Sought: the strain along [110] under uniaxial stress that gives SiC (zinc blende) a volume per atom of 10.15 Å³, within 0.01 Å³. All runs were made with PBEsol in Quantum ESPRESSO. No settings other than -2.4, -1.6, -0.8 and 0 % were considered in the calculations.

A first run is made at 0 %. It gives 10.33 Å³. The next run used -1.6 %, which gave 10.22 Å³. This setting was chosen on the side indicated by physics, since stretching a crystal usually gives it more volume and the preceding value was too high. By a linear estimate from the last two runs, the target lies at about -2.62 %. The run is made at the nearest available setting, -2.4 %, and gives 10.16 Å³. This value lies within the tolerance, so the search was concluded after three runs.